The question here is at which share of Mg replaced by Ba the shear modulus of MgO (rock salt) reaches 37.58 GPa, within 2.00 GPa. Calculations with PBEsol in Quantum ESPRESSO answer it. Keep in mind that we can only run the calculations at 0, 25, 75 and 100 %, so the answer has to be one of those settings.

I started at 0 %, which gives 124.93 GPa. Starting at an extreme setting has a useful consequence here: the value was too high, so every remaining candidate lies on the same side. The next run used 75 % and returned 42.99 GPa. Moving in the same direction was correct but did not go far enough. At 100 %, further along, the value is 38.50 GPa. Since this is within the tolerance, the search is finished, with three runs in total.